# Tuning the density of Cu6MoSnS8 (Pm) through the biaxial strain in the (001) plane

The question was what biaxial strain in the (001) plane brings the density of Cu6MoSnS8 (Pm) to 4.731 g/cm³, give or take 0.004 g/cm³. I searched for the answer with PET-MAD-S 1.6 in UPET. I can't choose the setting freely. The runs can be done at -1, -0.5, 0, +0.5 and +1 % and at no other values.

At +0.5 %, the first result was 4.689 g/cm³. The last result was too low, and since stretching a crystal usually lowers its density, 0 % was the sensible next setting. That run gave 4.712 g/cm³.

A linear estimate from the two latest runs gives about -0.41 %. The nearest available setting is -0.5 %, and there the result was 4.734 g/cm³. This is close enough to 4.731 g/cm³, and the search ended with that run.